**Selecting a crystal by density from among crystals of space group P6_3mc**

Which of the 12 crystals of space group P6_3mc has a density of 9.04 g/cm³, to within 0.20 g/cm³? The density is calculated for one candidate at a time with SevenNet-l3i5 in SevenNet.

The candidates, with their known values of mean atomic mass, are as follows.

```
candidate  mean atomic mass (u)
SnSiO4                       35
RuWCN                        78
MoN                          55
LaAuSn                      152
CuO                          40
ScAuGe                      105
Ga2InAs3                     80
TiSiC2                       25
Ti3NbO8                      30
CuS                          48
Al2GaN3                      28
SiSn6O8                      58
```

The choice of candidate is guided by earlier results for crystals of space group P6_3mc: in these, the mean atomic mass and density mostly rise together, so a higher mean atomic mass points to a higher density.

1. The calculation for TiSiC2, the first candidate, yields a density of 3.49 g/cm³.
2. Since the value is too low, ScAuGe is tried next because of its higher mean atomic mass of 105 u. Its result is 9.11 g/cm³.

The search stops at ScAuGe, which gives 9.11 g/cm³ and so meets the target of 9.04 g/cm³ after two runs.